The question here is which biaxial strain in the (0001) plane gives InSb (wurtzite) a volume per atom of 34.343 Å³, to within 0.080 Å³. Calculations with MACE-MPA-0+D3(BJ), run in MACE 0.3.16, are used to answer it. Calculations are available only at the following settings: -1.6, -0.8, 0, +0.8 and +1.6 %.

Run 1 is made at 0 %. It gives 34.711 Å³. Because stretching a crystal usually gives it more volume, a result that is too high tells us which side to search next. The protocol takes −1.6 % and obtains 33.959 Å³. Assuming a straight-line dependence through the last two runs, the target would be met at about −0.78 %. At −0.8 %, the nearest available setting, the result is 34.330 Å³. This value satisfies the tolerance, so the protocol stops at this point.